For 12 crystals of three elements, a band gap of 0.621 eV is sought, within 0.090 eV. One candidate at a time is calculated, using LDA (VWN) in FLEUR MaX-R8.1. A separate method, PBEsol, was used earlier to relax the structures.

The mean atomic mass of each candidate is available beforehand. It is shown here.

| candidate | mean atomic mass (u) |
|---|---|
| ZnHgS2 (P3m1) | 82.5 |
| MgZnO2 (C2/m) | 30.4 |
| Al2NiRu (P4/mmm) | 53.4 |
| ZrGeO4 (I-4m2) | 38.0 |
| AlGaH6 (Imma) | 12.8 |
| ScInN2 (I-42d) | 46.9 |
| InAlN2 (R-3m) | 42.5 |
| TiCo2Sn (Heusler) | 71.1 |
| Nd2CuO4 (I4/mmm) | 59.4 |
| SnTeO4 (Cmmm) | 51.7 |
| Ni2MoSn (Heusler) | 83.0 |
| LiGa2Rh (Heusler) | 62.3 |

The choice is guided by earlier results for crystals of three elements. In these, a higher mean atomic mass mostly went with a smaller band gap. The search begins with ScInN2. It gives 1.869 eV. Too high a value is found. Next comes TiCo2Sn, whose mean atomic mass is higher, at 71.1 u. The result is 0.000 eV. A straight line through the last two results puts the target at a mean atomic mass of about 63.1 u. Of the crystals left, LiGa2Rh comes nearest, with 62.3 u. It gives 0.000 eV. The value is too low. The next candidate, SnTeO4, has a lower mean atomic mass (51.7 u). For it, 0.620 eV is obtained. This crystal is accordingly the one looked for, and no further crystals are examined.